Candidates are taken from 11 crystals that contain fluorine and calculated one by one with VASP at the r2SCAN level, until one has a Fermi velocity within 0.2 ×10⁵ m/s of 5.0 ×10⁵ m/s. The calculations use structures previously relaxed with PBEsol.

The candidates and their known mean atomic mass:

| candidate | structure | mean atomic mass (u) |
|---|---|---|
| SnBiF | P-6m2 | 115.6 |
| Pb2SbF | P4/mmm | 138.8 |
| SnPF | P-6m2 | 56.2 |
| SnSbF | P-6m2 | 86.5 |
| Zn2PF | R-3m | 45.2 |
| NbSe2F | P4/mmm | 67.5 |
| SnPbPF | Amm2 | 94.0 |
| AgF | rock salt | 63.4 |
| Ni2NF | R3m | 37.6 |
| Ni2NF | P-4m2 | 37.6 |
| Co2PF | R-3m | 42.0 |

Earlier results for crystals that contain fluorine show that those with a higher mean atomic mass mostly have a higher Fermi velocity. This guides the choice of candidates.

For SnSbF, the first candidate, the calculation gives 7.7 ×10⁵ m/s.

This is too high, so a crystal with a lower mean atomic mass is next: Zn2PF, with 45.2 u. It gives 5.0 ×10⁵ m/s.

This is the crystal being searched for, and the search ends.